### A step-by-step screen of sheets that contain sulfur for a wanted electron affinity

The task is to pick out, from 10 sheets that contain sulfur, one that has an electron affinity of 5.162 eV within 0.050 eV. We calculate the electron affinity for a single candidate at a time with r2SCAN, run in GPAW. It is important to know that the atomic positions and cell shapes came from an earlier relaxation with r2SCAN+D3(BJ).

Earlier calculations have already provided the band gap for every candidate, as shown in the table below.

```
candidate	form	band gap (eV)
GaS	single layer	2.84
MoS2	single layer	1.75
MnS2	2 layers	0.59
HfS2	3 layers	1.55
GeSnS4	single layer	1.73
W3MoS8	single layer	1.88
Sn4TeSe4S3	single layer	1.02
Hf2SnS6	2 layers	1.36
ZrHfS4	2 layers	1.48
SnS2	4 layers	1.88
```

We can let earlier results guide the search. Among sheets that contain sulfur, those with a larger band gap have mostly shown a smaller electron affinity.

1. For Sn4TeSe4S3, the first candidate, the result is 5.246 eV.
2. To bring the value down toward the target, we pick a crystal with a larger band gap, namely Hf2SnS6 with 1.36 eV. It yields 5.538 eV.
3. The result for Hf2SnS6 has moved away from the target, against our rule of thumb, which shows that the band gap is not all that matters. We continue the search from here. To bring the value down toward the target, we pick a crystal with a larger band gap, namely MoS2 with 1.75 eV. It yields 4.387 eV.
4. From a linear estimate based on the last two results, the target lies at a band gap of about 1.49 eV. Among those left, ZrHfS4 is nearest (1.48 eV) and gives 5.249 eV.
5. Estimate by straight line: band gap ≈ 1.51 eV. Next HfS2 (1.55 eV): 5.134 eV.

This crystal therefore meets the target of 5.162 eV within the tolerance, and the search stops after five runs.